The lattice parameter a of BaSe (rock salt) depends on the share of Ba replaced by Pb. We look for the share of Ba replaced by Pb that gives 6.5482 Å, within 0.0200 Å. For this we run PBE calculations in VASP. The runs are limited to 0, 25, 50, 75 and 100 %.

The first run is at 75 %. It gives 6.3403 Å. This value is too low. One run does not show which way to go. So we make a second run at 100 %. It gives 6.2195 Å.

Draw a straight line through the last two results. It meets the target near 32 %. The closest setting we can use is 25 %, which gives 6.5598 Å. The tolerance is met. The search took three runs in total.